Here the biaxial strain in its plane serves as the setting to be tuned. The goal is a film height of 3.454 Å for WTeSe (single layer), within 0.006 Å, as calculated with MACE-MPA-0 in MACE 0.3.16. The search is restricted to 0, +1.2, +2.4 and +4.8 %, since runs are possible at these settings alone.

A first calculation is made at 0 %. It yields 3.486 Å.

The first run was made at an extreme setting. Its result was too high. This left only the settings on one side as candidates. The next choice was +2.4 %, which gave 3.423 Å.

A linear estimate from the last two results points to about +1.2 %. The run at +1.2 %, the closest available setting, gives 3.454 Å.

This value is within the tolerance. The search ends after three runs.